We want to find the biaxial strain in the (010) plane at which Si3Ge4Sn (Amm2) has a volume per atom of 22.756 Å³, to within 0.060 Å³. The calculations are done with PET-OMAD-S in UPET. In this protocol, the allowed settings are fixed to -3, -2, -1 and 0 %. Intermediate settings cannot be run.

At 0 %, the first calculation gives 22.898 Å³. Known from physics: stretching a crystal usually gives it more volume. With the current value too high, the search moves to -2 % and obtains 22.329 Å³. The target lies between the results at -2 % and 0 %, so we try -1 %, which lies between them. It gives 22.609 Å³. Between -1 % and 0 % there is no further setting to try. Their results bracket the target of 22.756 Å³, but neither lies within the tolerance, so the search stops here. We report 0 % as the closest, with 22.898 Å³, and note that a linear interpolation places the target at about -0.5 %.